**Setting the electron affinity of TiO2 (P2_1/c) by varying the thickness of a film with (001) faces**

Calculations with HSE06 in VASP 6.6.1 are used to find the thickness of a film with (001) faces at which the electron affinity of TiO2 (P2_1/c) equals 4.342 eV within 0.010 eV. Geometries come from a prior relaxation with PBEsol. Only the settings 4.9, 7.4, 9.9 and 12.3 Å are available for calculation, and no values in between can be run.

The first run, at 12.3 Å, gives 4.382 eV.

The first run used the setting at one end of the range, and its result was too high. Only settings on one side remain, so the next run used 9.9 Å, which gave 4.340 eV. That result is within the tolerance, and the search stops after two runs.